This search looks for the biaxial strain in the (001) plane that gives Ni3PdSi2Ge2 (Pm) a density of 7.643 g/cm³, to within 0.006 g/cm³. Each run is a PBEsol calculation in GPAW 26.7.0. Runs can be made at -1.5, -1, -0.5 and 0 % only.

A first calculation at 0 % yields 7.609 g/cm³. So far the value was too low. The search moved to -1 % because stretching a crystal usually lowers its density. This run gave 7.685 g/cm³. A straight line through the last two runs reaches the target at about -0.45 %. The nearest available setting is -0.5 %. It gives 7.647 g/cm³. The result lies within the tolerance. No further runs were needed.